To see where the volume per atom of MgZn5O6 (Cm) comes to 12.574 Å³ within 0.010 Å³, I varied the biaxial strain in the (001) plane and calculated each case with PBE in VASP. Of all the settings, only 0, +0.8, +1.6 and +2.4 % are open to me for runs.

My first run, at 0 %, gave 12.366 Å³.

The last result was too low, and since stretching a crystal usually gives it more volume, +1.6 % was the sensible next setting. That run gave 12.568 Å³.

This is close enough to 12.574 Å³, and the search ended with that run.